A crystal with the wanted volume per atom among crystals that contain tin

Which of 10 crystals that contain tin has a volume per atom of 14.9 Å³, to within 0.5 Å³? I answer it with r2SCAN in VASP, one candidate after another. The table below lists the mean atomic mass of each candidate, which is already known.

```
candidate     structure  mean atomic mass (u)
BaSr3Sn2O8           Cm                 54.69
Si7Sn              C2/m                 39.41
SiGe4Sn3             R3                 84.34
Lu2SnTe           I-42d                149.06
Si5Sn3               Pm                 62.07
CdCu2SnSe2S2         P1                 72.53
NaLaHfSnO6        F-43m                 55.51
ZrFe2Sn         Heusler                 80.41
PtSn2          fluorite                144.17
ZrSnO4           I4_1md                 45.66
```

I let earlier results for crystals that contain tin guide the choice. In those, the volume per atom is mostly larger where the mean atomic mass is higher.

ZrSnO4 goes first, at 12.6 Å³. Since the result lies below the target, I pick NaLaHfSnO6, whose mean atomic mass is higher at 55.51 u. It gives 13.3 Å³. A straight line through the last two results puts the target at a mean atomic mass of about 78.02 u. Of the crystals left, ZrFe2Sn comes nearest (80.41 u), and it gives 14.9 Å³. That is within the tolerance, so this is the crystal the search was for.